The target for Nb3CN2 (P-6m2) is a work function of 4.002 eV, within 0.010 eV. The setting to find is the thickness of a film with (11-20) faces, and PBE calculations in VASP 6.6.1 are used for it. The choice is limited to 4.5, 6, 7.5 and 9 Å. Settings in between can't be run.

We start at 4.5 Å and get 3.831 eV. We started at the end of the range, and the result came out too low. That leaves settings on one side only. Next is 6 Å, which gives 4.000 eV. This meets the target, and we stop.